**Determination of the share of K replaced by Cs at which KNaSe (half-Heusler) attains a target volume per atom**

It was to be determined at which share of K replaced by Cs the volume per atom of KNaSe (half-Heusler) comes to 33.1 Å³ within 0.4 Å³. Calculations were performed with GPAW at the r2SCAN level. Only the settings 0, 25, 50, 75 and 100 % can be used for the runs.

Initially, 100 % was used, and 40.6 Å³ was obtained. A value above the target was obtained in the first run, which used a setting at one end of the range. The search is therefore continued on the one remaining side, with 75 %. The result is 38.3 Å³.

A linear estimate from the two most recent runs gives about 18 %. Since 25 % is the nearest available setting, it was used. The result was 34.2 Å³. According to a straight line through the last two runs, the target lies at about 12 %. The closest setting available, 0 %, gave 32.2 Å³. No setting is found that meets the tolerance. The results for the neighbouring settings 0 % and 25 % enclose the target of 33.1 Å³ without reaching it closely enough. The best result, 32.2 Å³, is recorded for 0 %. Linear interpolation gives about 11 % as the point where the target would be met.